# Searching crystals that contain aluminium for a target elastic constant C12

The aim is to find a crystal among 12 crystals that contain aluminium whose elastic constant C12 is 87 GPa, accurate to 5 GPa. Candidates are run one at a time with PBEsol in Quantum ESPRESSO 7.5.

Earlier calculations give the following formation energies for the candidates.

```json
[
  {"candidate": "Al2InN3", "structure": "P3m1", "formation energy (eV/atom)": -0.8991},
  {"candidate": "LiAl", "structure": "Fd-3m", "formation energy (eV/atom)": -0.1806},
  {"candidate": "SrAl2Te4", "structure": "I422", "formation energy (eV/atom)": -0.8041},
  {"candidate": "InAlN2", "structure": "R-3m", "formation energy (eV/atom)": -0.4900},
  {"candidate": "Al2CuIr", "structure": "P4/mmm", "formation energy (eV/atom)": -0.5722},
  {"candidate": "Al2BSb2As", "structure": "I-4m2", "formation energy (eV/atom)": 0.0655},
  {"candidate": "AlIn4Sb5", "structure": "I-4m2", "formation energy (eV/atom)": -0.0731},
  {"candidate": "TiAl3", "structure": "I4/mmm", "formation energy (eV/atom)": -0.4209},
  {"candidate": "Ga3AlN4", "structure": "P-43m", "formation energy (eV/atom)": -0.8204},
  {"candidate": "LiAlO2", "structure": "R-3m", "formation energy (eV/atom)": -2.8041},
  {"candidate": "Al4SbAs3", "structure": "P3m1", "formation energy (eV/atom)": -0.3260},
  {"candidate": "AlFe3Si", "structure": "Pm-3m", "formation energy (eV/atom)": 0.4884}
]
```

The choice is guided by earlier results for crystals that contain aluminium, in which candidates with a higher formation energy mostly have a lower elastic constant C12. We start with SrAl2Te4, which gives 20 GPa. The value falls short of the target, which points to a lower formation energy. The next candidate is LiAlO2, with -2.8041 eV/atom, giving 88 GPa. This is the crystal in question, found after two runs.